For NbVC (P3m1), the share of Nb replaced by W was sought at which the lattice parameter c equalled 4.5616 Å to within 0.0090 Å. The runs used r2SCAN in VASP. Only the settings 0, 33.3, 66.7 and 100 % were available for the runs.

The first run, at 0 %, gave 4.7535 Å.

A value that was too high came from the first run, which had used the setting at the end of the range. The search therefore continued with 66.7 % on the only side left, and this run gave 4.6235 Å.

The last two runs, joined by a straight line, pointed to about 98 %. At 100 %, the closest available setting, the result was 4.5670 Å.

With the result within the tolerance around the target of 4.5616 Å, the search was complete after three runs.